Tuning the lattice parameter c of YNbO4 (C2/c) by share of O replaced by N

Runs with PET-OMat-S in UPET 0.3.1 are used to find the share of O replaced by N at which YNbO4 (C2/c) reaches a lattice parameter c of 5.1098 Å. A deviation of up to 0.0030 Å is accepted. The runs are limited to 0, 3.12, 6.25 and 12.5 %.

We start at 12.5 %. The result is 5.0837 Å. The first run at an extreme setting gave a value that was too low. This leaves settings on one side only. We therefore try 3.12 %. The result is 5.1477 Å.

Drawing a straight line through the last two results gives about 8.7 %. The nearest setting we can use is 6.25 %. There the value is 5.1106 Å. This result meets the target. The search stops after three runs.

The table below lists all runs in the order they were made.

| share replaced (%) | c (Å) |
|---|---|
| 12.5 | 5.0837 |
| 3.12 | 5.1477 |
| 6.25 | 5.1106 |